## Films that contain tin: screening for a given surface energy

I looked for a crystal among 14 films that contain tin with a surface energy of 0.78 J/m², give or take 0.06 J/m². Each candidate was calculated in turn with PBEsol in VASP. The mean nearest-neighbour distance of each candidate is already known from earlier calculations, and I list it in the table below.

| candidate | crystal structure | film | mean nearest-neighbour distance (Å) |
|---|---|---|---|
| SnSe(001) | rock salt | 11.9 Å | 2.76 |
| Sn2Sb2Te4Se(010) | Cm | 6.1 Å | 2.80 |
| PbSnS2(100) | C2/m | 14.4 Å | 2.76 |
| SnO2(100) | P4_2/mnm | 11.9 Å | 2.04 |
| AuPd2Sn2(11-20) | P3m1 | 4.4 Å | 2.72 |
| SnSb(001) | rock salt | 9.1 Å | 2.98 |
| MgSnCS(11-20) | R3m | 5.7 Å | 2.08 |
| Ag2PdSn(100) | Pmmn | 9.4 Å | 2.77 |
| NiAuSn(001) | I4/mmm | 12.5 Å | 2.65 |
| Li2SnPb(110) | Heusler | 5.0 Å | 2.95 |
| Sn3N4(0001) | P6_3/m | 5.2 Å | 2.01 |
| OsSnS(100) | Pmn2_1 | 4.6 Å | 2.38 |
| MgSnPbSe3(11-20) | P3m1 | 6.2 Å | 2.67 |
| ZnNiSn2(11-20) | P-3m1 | 6.2 Å | 2.53 |

For films that contain tin, earlier results point to a pattern: a larger mean nearest-neighbour distance usually comes with a lower surface energy. That is what I went by here.

1. I started with MgSnPbSe3(11-20), which gives 0.54 J/m².
2. That is too low, so next is a crystal with a smaller mean nearest-neighbour distance: ZnNiSn2(11-20), with 2.53 Å. It gives 1.04 J/m².
3. The linear estimate from the last two points gives a mean nearest-neighbour distance of about 2.60 Å. Of the remaining crystals, NiAuSn(001) comes closest at 2.65 Å, with 0.80 J/m².

That matches the target of 0.78 J/m² within the tolerance, so this crystal is the one, found after three runs.